### Target uniaxial stress of TaNbP2 (Imm2) and the corresponding strain along [010] under uniaxial stress

For TaNbP2 (Imm2), the strain along [010] under uniaxial stress that brings the uniaxial stress to 1.427 GPa within 0.300 GPa was sought through calculations with MACE-MPA-0 in MACE. Calculations can be performed only at the following settings: -1, -0.5, +0.5 and +1 %.

Initially, a value of -3.124 GPa was obtained at -1 %.

The result up to this point was too low. This, together with the fact that more stretching needs more tensile stress, led to +0.5 % being calculated next, and 1.481 GPa was obtained. With this, the target was reached to within the tolerance after two runs in total.